## Finding the pressure that gives ZrWO5 (I4mm) a desired lattice parameter a

For ZrWO5 (I4mm), the pressure is sought at which its lattice parameter a comes to 5.287 Å, within 0.001 Å, by means of PBEsol calculations performed with VASP 6.6.1. Calculations are available only at 0, 1.5, 3, 4.5 and 6 GPa, so the answer can be given only in terms of these settings.

The first run, at 0 GPa, gives 5.303 Å. The present value is too high. Given that pressure usually shortens the lattice parameters, the appropriate step is towards 3 GPa, and the run at that setting returned 5.287 Å. No further calculation is required, as this result already lies within the tolerance.